Progress on finding the biaxial strain in its plane that gives ZrHfSe2S2 (single layer) the wanted ionisation energy

At what biaxial strain in its plane does the ionisation energy of ZrHfSe2S2 (single layer) come to 5.70 eV, within 0.02 eV? To answer this, we ran calculations with PBEsol in VASP at a sequence of settings. The calculations could only be carried out at -2, -1, 0, +1 and +2 %, so the answer has to be read from these settings.

A first run at 0 % yielded 5.80 eV.

That was higher than wanted, but one run could not show which way to go, so we probed at −1 % as well and found 5.70 eV.

The result matches the target of 5.70 eV within the tolerance, and with two runs made the search was finished.